Finding the thickness of a film with (0001) faces that gives Ti (P6/mmm) a chosen density of states near the Fermi level

At which thickness of a film with (0001) faces does the density of states near the Fermi level of Ti (P6/mmm) reach 1.26 states/eV per atom, within 0.02 states/eV per atom? Calculations with PBEsol in FLEUR MaX-R8.1 answer this. Runs are possible at 7.5, 10.3, 13 and 15.8 Å, and not at any setting in between.

A first run is made at 7.5 Å. It gives 1.53 states/eV per atom. The first run used a setting at one end of the available range, and its result was too high. Only settings on one side of it remain, so the next run uses 10.3 Å, which gives 1.33 states/eV per atom.

Moving on in the same direction, the next run at 13 Å gives 1.27 states/eV per atom. This is within the tolerance of the target, so the search ends after three runs.

All runs from the preceding steps appear in the table below, kept in the order in which they were made.

| thickness (Å) | DOS within 0.2 eV of the Fermi level (states/eV per atom) |
|---|---|
| 7.5 | 1.53 |
| 10.3 | 1.33 |
| 13 | 1.27 |